# Choosing the biaxial strain in the (0001) plane for a set effective hole mass in MgAl2SiO6 (P-3m1)

At which biaxial strain in the (0001) plane does the effective hole mass of MgAl2SiO6 (P-3m1) reach 1.21 mₑ, within 0.01 mₑ? Calculations with r2SCAN in VASP answer this. The structures were relaxed with PBE+D3(BJ) before these calculations. Runs are possible only at -3, -1.5, 0, +1.5 and +3 %.

The first run is at 0 % and gives 1.31 mₑ. The result lies above the target. The direction is not yet known from a single run. A second run at +1.5 % gives 1.34 mₑ.

The value moved away from the target, so the direction was wrong. A run on the other side, at -1.5 %, gives 1.25 mₑ. A linear estimate from the last two runs puts the target at about -2.8 %. The closest setting on offer is -3 %. It gives 1.21 mₑ. This matches the target of 1.21 mₑ within the tolerance. The search stops here.